To settle which biaxial strain in the (001) plane yields a mean nearest-neighbour distance of 2.1833 Å for NiSi3P4 (I-42m), within 0.0010 Å, a series of PBEsol calculations was run in VASP. Runs are available at -1, 0, +1 and +2 % and at no other settings.

At 0 %, the opening run comes out at 2.1907 Å. It is known that stretching a crystal usually moves its atoms apart. Since the value found so far is too high, the search shifts accordingly to -1 %, where the result is 2.1837 Å. With that, the target of 2.1833 Å is met within the tolerance, and two runs turned out to be enough.